## Screening crystals of space group P4mm for a target minimum direct gap

Which of 9 crystals of space group P4mm has a minimum direct gap of 2.068 eV, to within 0.070 eV? Each candidate is calculated in turn with LDA in GPAW 26.7.0 with local orbitals. All structures used here had previously been relaxed with rev-vdW-DF2.

Each candidate's mean atomic mass is available beforehand and is given in the table.

| candidate | mean atomic mass (u) |
|---|---|
| PbTiO3 | 60.61 |
| PbZrO3 | 69.28 |
| SnPbO3 | 74.78 |
| ZnGeO2 | 42.50 |
| CuSn2SbBr8 | 88.50 |
| SnPbO2 | 89.48 |
| MgCdGe2O4 | 43.25 |
| ZnPbO2 | 76.14 |
| Pb4TeSe3 | 149.16 |

For crystals of space group P4mm, previous results suggest that the minimum direct gap is mostly smaller when the mean atomic mass is higher, and the candidates are chosen with this in mind. Starting with ZnPbO2, the result is 1.781 eV. The value is below the target. The next candidate has a lower mean atomic mass: PbTiO3, at 60.61 u, which gives 2.102 eV. The search is complete after two runs, as this is the crystal sought.